## Screening films with (100) faces for a wanted ionisation energy

Goal: among 15 films with (100) faces, find one with an ionisation energy of 8.45 eV (tolerance 0.10 eV). Each candidate is calculated separately in Quantum ESPRESSO at the PBE level. All calculations start from structures relaxed with PBEsol.

Known band gap values for the candidates, from earlier calculations:

```
candidate,crystal structure,film,band gap (eV)
Sc2AlN3(100),C2/m,9.2 Å,0.83
CdSO4(100),Pmn2_1,13.0 Å,3.05
SiO2(100),P4_32_12,5.0 Å,5.76
Ga2O3(100),–,"12 Å, Ga at the surface",2.30
Ga3InO6(100),–,"12 Å, In at the surface",2.20
BaSeO3(100),P2_1/m,8.9 Å,4.04
ZrO2(100),P4_2/nmc,3.6 Å,3.61
Sc2GeTe3Se(100),Imm2,8.6 Å,0.38
NaLiAsPN4(100),I-4,12.4 Å,1.19
Zr2SO3(100),–,"10 Å, S at the surface",1.40
ZrHfO4(100),Pmmn,5.4 Å,2.53
Ta2O5(100),Pmmn,9.6 Å,2.40
TaAlO4(100),C2/m,11.6 Å,4.03
VBS4(100),I-4,5.0 Å,0.49
MgSiO3(100),–,"10 Å, Si at the surface",3.26
```

Choice of candidate uses a trend from earlier results: among films with (100) faces, those with a larger band gap mostly have a higher ionisation energy.

1. Beginning with Ga2O3(100) gives 7.01 eV.
2. The result lies below the target. The next candidate therefore has a larger band gap: TaAlO4(100), at 4.03 eV, which gives 7.63 eV.
3. The result is below target. Next comes SiO2(100), whose band gap is larger at 5.76 eV, and it gives 8.52 eV.

Match found. The search ends with this crystal.